## Selecting from crystals of two elements by effective electron mass

The task is to find which of 13 crystals of two elements has an effective electron mass of 0.94 mₑ, within 0.02 mₑ. The effective electron mass is calculated for one candidate at a time, with WC in GPAW 26.7.0. Previous calculations provide the minimum direct gap of all candidates. The table below lists them.

| candidate | structure | minimum direct gap (eV) |
|---|---|---|
| CO2 | P4_12_12 | 6.8 |
| SiGe | zinc blende | 1.5 |
| Mg3P2 | P-3m1 | 1.8 |
| CdS | wurtzite | 1.1 |
| GeO2 | P4_12_12 | 3.2 |
| PbCl2 | rutile | 3.0 |
| InP | zinc blende | 0.5 |
| SiO2 | P4_12_12 | 5.6 |
| K3Sb | Fm-3m | 0.9 |
| Be2C | antifluorite | 4.1 |
| GaP | zinc blende | 1.6 |
| AlP | wurtzite | 2.3 |
| Ga2O3 | R-3c | 2.7 |

The choice of candidates is guided by earlier results. For crystals of two elements, those with a larger minimum direct gap mostly have a larger effective electron mass.

The search starts with K3Sb. The result is 0.12 mₑ.

This result is too low. A crystal with a larger minimum direct gap is therefore next. This is CO2, with a minimum direct gap of 6.8 eV. It gives 0.93 mₑ.

This is within the tolerance. This crystal is the one sought.